## Searching among crystals of three elements for a target transverse speed of sound

We search 14 crystals of three elements for one with a transverse speed of sound of 1.974 km/s to within 0.090 km/s. Candidates are calculated one after another using PBE in CP2K.

The mean atomic mass of each candidate is already known and is listed below.

| candidate | structure | mean atomic mass (u) |
|---|---|---|
| Hf2AlGa | Cmmm | 113.42 |
| NbTeF2 | P4/mmm | 64.63 |
| Pb4Se3S | Pm-3m | 137.22 |
| Al2NiRh | P4/mmm | 53.89 |
| Hf2SiC | P4/mmm | 99.27 |
| AlInO3 | R32 | 37.96 |
| NbCuO3 | R-3c | 40.89 |
| HfSiO4 | Cmmm | 45.10 |
| AlInCu2 | P2/m | 67.22 |
| CsAlS2 | Fd-3m | 56.00 |
| TiVGe2 | Pmm2 | 61.02 |
| Cd2TeSe | P-4m2 | 107.85 |
| Ge3Sn2Pb3 | P3m1 | 134.61 |
| CaNbO3 | cubic perovskite | 36.20 |

The choice of the next candidate follows a tendency seen in earlier results for crystals of three elements, where a higher mean atomic mass mostly goes with a lower transverse speed of sound.

The search begins with HfSiO4. Its transverse speed of sound is 4.252 km/s. Since the result is too high, the next candidate should have a higher mean atomic mass. We choose Pb4Se3S, with 137.22 u, and obtain 1.919 km/s. The search thus ends with this crystal, which meets the target within the tolerance.